## AlBiO3 (R3m): setting the lattice parameter a by pressure

Sought here is the pressure that gives AlBiO3 (R3m) a lattice parameter a of 5.370 Å within 0.004 Å. The values come from PBEsol in GPAW. Runs are possible only at 0, 2.5, 5 and 7.5 GPa.

A first calculation at 7.5 GPa returns 5.290 Å. So far the result is too low. Because pressure usually shortens the lattice parameters, the search turns to 2.5 GPa. The run there gives 5.341 Å. A straight line through the last two runs reaches the target at about -0.3 GPa. The nearest available setting, 0 GPa, gives 5.370 Å. The target of 5.370 Å is met within the tolerance, and the search is complete after three runs.